**Progress on adjusting pressure to bring the density of NbCu2 (P6_422) to a target value**

At which pressure does NbCu2 (P6_422) reach a density of 8.861 g/cm³, within 0.010 g/cm³? We settle this with PET-MAD-S 1.6 calculations done in UPET. The calculations can be done at 0, 1.5, 3 and 4.5 GPa and at no other settings.

The search begins at 0 GPa, with a result of 8.616 g/cm³. Our current value was too low. Physics helps here: pressure raises the density. That fixes the side of the next setting, 1.5 GPa, and the run there gave 8.697 g/cm³.

From a linear estimate through the last two points, the target lies near 4.5 GPa. We ran the closest available setting, 4.5 GPa, and obtained 8.855 g/cm³. The value is within the tolerance, and we stopped the search at this point, after three runs in total.